Question: which pressure brings the volume per atom of B2PN (P-6m2) to 11.98 Å³, within 0.06 Å³? Method: PBE+D3(BJ) in VASP 6.6.1. Runs are available only at 0, 1, 2 and 3 GPa.

The search starts at 0 GPa. The result there is 13.13 Å³.

So far the result is too high. Since pressure lowers the volume per atom, the search moves to 1 GPa. The value there is 12.64 Å³.

The next setting comes from a straight line through the last two runs, which gives about 2.3 GPa. The nearest available choice is 2 GPa. The run there gives 12.28 Å³.

A linear estimate from the last two runs puts the target near 2.8 GPa. The run is made at 3 GPa, the closest available setting. The result is 11.99 Å³.

This lies close enough to the target of 11.98 Å³. The search stops after four runs.